A search for a target density of KZnF3 (cubic perovskite) by adjusting the pressure

At which pressure does the density of KZnF3 (cubic perovskite) come to 4.03 g/cm³, within 0.03 g/cm³? This is answered with calculations using PW91 in GPAW 26.7.0. At settings other than 0, 3, 6 and 12 GPa, no runs could be done.

The search begins at 0 GPa, and the result there is 3.88 g/cm³. Up to this point the value was too low. It is known that pressure raises the density, so the search moved to 6 GPa and obtained 4.16 g/cm³. A straight line through the last two runs reaches the target at about 3.2 GPa. The nearest available setting is 3 GPa, which gives 4.03 g/cm³. This meets the target within the tolerance, which ended the search.